Finding the share of S replaced by Se at which ScS (rock salt) reaches a given bulk modulus

Here it is shown how the share of S replaced by Se can be found at which the bulk modulus of ScS (rock salt) equals 95.3 GPa to within 1.0 GPa. Each run is a calculation with PBEsol in Quantum ESPRESSO. It should be kept in mind that runs are possible at 0, 25, 50, 75 and 100 % and at no other settings.

To begin with, a calculation is made at 25 %. It gives 105.5 GPa.

The result is too high, but with only one run it is not known which way the setting should be changed. A second run is therefore made at 75 %, and 96.0 GPa is obtained.

The target is therefore met within the tolerance, and the search ends here after two runs.